# Setting the pressure to match a wanted Fermi velocity for NiSe (NiAs type)

Goal of this workflow: a Fermi velocity of 4.32 ×10⁵ m/s (within 0.01 ×10⁵ m/s) for NiSe (NiAs type), reached by adjusting the pressure. Each run is an SCAN calculation in GPAW. Calculations are possible at 0, 2.5, 5 and 7.5 GPa, and at no other settings.

Running at 0 GPa first, we obtain 4.22 ×10⁵ m/s. With the first run at the end of the range already too low, every remaining candidate lies on one side. The workflow picks 5 GPa and obtains 4.32 ×10⁵ m/s. The result falls within the tolerance, which completes the search.